Matching a required minimum direct gap within crystals that contain gallium

Among 13 crystals that contain gallium, a minimum direct gap of 2.6 eV, within 0.1 eV, is sought. Each candidate is calculated in turn with r2SCAN+D3(BJ) in VASP 6.6.1.

The mean nearest-neighbour distance of each candidate, known from earlier calculations, is listed below.

```
candidate      structure  mean nearest-neighbour distance (Å)
Ga3AlAs4           P-4m2                                 2.44
GaIn5Te3Se3           Cm                                 2.64
GaTe               P-6m2                                 2.54
Ga3SbP2             P3m1                                 2.39
Ga7InSe7S           P3m1                                 2.46
GaSb         zinc blende                                 2.64
GaIn3Se3S           P3m1                                 2.57
GaB3N4              Imm2                                 1.50
AlGa2P3            I-4m2                                 2.35
GaAlN2                Cm                                 1.90
MgGa2SiO6          P-6m2                                 1.81
GaH2N               P3m1                                 1.29
GaN5O14              I-4                                 1.27
```

Earlier results for crystals that contain gallium show that a larger mean nearest-neighbour distance mostly goes with a smaller minimum direct gap. This guides the choice of candidates.

1. Ga3SbP2 is calculated first and gives 0.2 eV.
2. The value falls short of the target, so the next candidate has a smaller mean nearest-neighbour distance. GaH2N, at 1.29 Å, gives 3.9 eV.
3. The last two results, joined by a straight line, suggest a mean nearest-neighbour distance of about 1.68 Å. The nearest candidate still available is MgGa2SiO6 at 1.81 Å. It gives 1.5 eV.
4. Following a linear estimate, the target should lie at a mean nearest-neighbour distance of about 1.57 Å. No remaining crystal is closer to this than GaB3N4, at 1.50 Å. Its result is 2.6 eV.

Result for GaB3N4: 2.6 eV. This meets the target of 2.6 eV.